Among 12 crystals that contain selenium, we look for one with a band gap of 0.64 eV, to within 0.10 eV. Candidates are calculated one after another with HSE12 in the unnamed plane-wave code.

Before the search, the mean nearest-neighbour distance of each candidate is known from previous calculations, as listed below.

| candidate | structure | mean nearest-neighbour distance (Å) |
|---|---|---|
| TeSe3 | R-3c | 2.800 |
| Cu3AsSe2S2 | Cmm2 | 2.293 |
| Mg6TeSe5 | C2/m | 2.703 |
| Cu3AsSe4 | P-43m | 2.398 |
| Y2Se3 | P-3m1 | 2.831 |
| Mg6Te5Se | C2/m | 2.855 |
| Cu3AsSe3S | R3m | 2.313 |
| Mg3Te2Se | Immm | 2.826 |
| Cu2HgSnSe4 | I-42m | 2.489 |
| CuAgHgSnSe4 | I-4 | 2.513 |
| PbSe | rock salt | 3.084 |
| MgSe | rock salt | 2.730 |

Earlier results hold a useful trend for crystals that contain selenium. Their band gaps mostly rise with their mean nearest-neighbour distances, so a larger mean nearest-neighbour distance points to a larger band gap, and this guides the choice.

1. We start with Y2Se3 and obtain 2.03 eV.
2. This is too high, so the next candidate has a smaller mean nearest-neighbour distance: CuAgHgSnSe4, at 2.513 Å. It gives 0.67 eV.

Its value matches the target of 0.64 eV within the tolerance, so this is the crystal we were looking for.